The task is to find, among 11 crystals of three elements, a crystal with a minimum direct gap of 5.09 eV, give or take 0.20 eV. Calculations with PBEsol+D3(BJ), carried out in SIESTA 5.4.2, are made for one candidate after another. From earlier calculations, we know the volume per atom of each candidate. The values are collected in the table below.

```json
[
  {"candidate": "CdSnO2", "structure": "P2_1/m", "volume per atom (Å³)": 16.57},
  {"candidate": "NaCdF3", "structure": "cubic perovskite", "volume per atom (Å³)": 16.35},
  {"candidate": "ZnHgS2", "structure": "Cm", "volume per atom (Å³)": 21.84},
  {"candidate": "MgSiO3", "structure": "Cmcm", "volume per atom (Å³)": 8.07},
  {"candidate": "Mg3TeC", "structure": "Pm-3m", "volume per atom (Å³)": 17.36},
  {"candidate": "KMgP", "structure": "P4/nmm", "volume per atom (Å³)": 23.27},
  {"candidate": "Lu2Si2O7", "structure": "C2/m", "volume per atom (Å³)": 12.32},
  {"candidate": "LiGaO2", "structure": "P4/mmm", "volume per atom (Å³)": 8.27},
  {"candidate": "SrMg2Bi2", "structure": "P-3m1", "volume per atom (Å³)": 30.20},
  {"candidate": "MgSiN2", "structure": "P3m1", "volume per atom (Å³)": 10.76},
  {"candidate": "LaLuO3", "structure": "P2_1/m", "volume per atom (Å³)": 13.91}
]
```

Since earlier results for crystals of three elements show that a larger volume per atom mostly goes with a smaller minimum direct gap, the volume per atom of each candidate serves as a guide in choosing which one to try.

We start with LiGaO2, for which the calculation gives 1.01 eV.

That result is too low, so a crystal with a smaller volume per atom comes next: MgSiO3, whose volume per atom is 8.07 Å³. It gives 5.05 eV.

Because this result meets the target of 5.09 eV within the tolerance, this crystal is the one the search was after.